Which of 12 crystals of space group I4/mmm has a mean nearest-neighbour distance of 2.75 Å, within 0.02 Å? We calculate the mean nearest-neighbour distance with r2SCAN in the unnamed plane-wave code, one candidate at a time. The mean atomic mass of each candidate, known beforehand, appears below.

| candidate | mean atomic mass (u) |
|---|---|
| HfTi2N3 | 52.7 |
| YAu2 | 160.9 |
| NbPd7 | 104.7 |
| Y3InN4 | 54.7 |
| Cu3Sn | 77.3 |
| Al4Co2CuRu | 48.8 |
| HoOs2Sn2 | 156.6 |
| YSi2 | 48.4 |
| Ta2AgRu | 142.7 |
| Mn2Al | 45.6 |
| HoRu2Ge2 | 102.5 |
| Ba3Sc2O6 | 54.4 |

Among crystals of space group I4/mmm, earlier results show that a higher mean atomic mass mostly goes with a larger mean nearest-neighbour distance. This guides the choice.

The search begins with HoRu2Ge2, whose mean nearest-neighbour distance is 2.59 Å.

Since the value is too low, we choose Ta2AgRu, whose mean atomic mass is higher at 142.7 u. Its result is 2.83 Å.

The value is too high. Next comes NbPd7, with a lower mean atomic mass of 104.7 u, and it gives 2.74 Å.

This is the crystal sought. The search takes three runs in all.